### A target density of states near the Fermi level among crystals that contain tantalum

Aim: among 10 crystals that contain tantalum, find one with a density of states near the Fermi level of 0.356 states/eV per atom, within 0.020 states/eV per atom. Candidates are calculated one by one with PBE in GPAW 26.7.0. Earlier calculations give the volume per atom of each candidate, as listed below.

| candidate | volume per atom (Å³) |
|---|---|
| TaRuGePbO6 (F-43m) | 12.728 |
| Ta2Co3Ag (R-3m) | 13.895 |
| TaNb2CN2 (Immm) | 10.935 |
| TiTaW2Si4 (Pmm2) | 15.268 |
| Ti2Ta2NbC5 (C2/m) | 10.847 |
| TaSi4C5 (Cm) | 11.348 |
| TaNi3 (Pmmn) | 12.374 |
| TaW3 (P2/m) | 16.532 |
| TaB2 (P6/mmm) | 9.218 |
| TaGe (zinc blende) | 25.129 |

Among crystals that contain tantalum, a larger volume per atom has mostly gone with a higher density of states near the Fermi level in earlier results. The search uses this as a guide, within crystals that contain tantalum.

Starting with TaNb2CN2, the result is 0.441 states/eV per atom. Since the value is too high, TaB2 is chosen for its smaller volume per atom of 9.218 Å³. Its result is 0.339 states/eV per atom. This is the crystal in question, and the search ends.